We want to know the pressure at which ZnSnO2 (P4mm) has a volume per atom of 15.981 Å³, to within 0.030 Å³. The runs below were done with r2SCAN+D3(BJ) in VASP. Results can be looked up for the settings 0, 0.5, 1 and 1.5 GPa, but not for any intermediate setting.

We start at 0 GPa, which gives 16.595 Å³.

We know that pressure lowers the volume per atom. With the value too high, the next run uses 1 GPa and gives 16.134 Å³.

A straight line through the two latest points meets the target at roughly 1.33 GPa, so the next run is at the nearest available setting, 1.5 GPa. It yields 15.973 Å³.

The result lies within the tolerance, and no further runs are needed.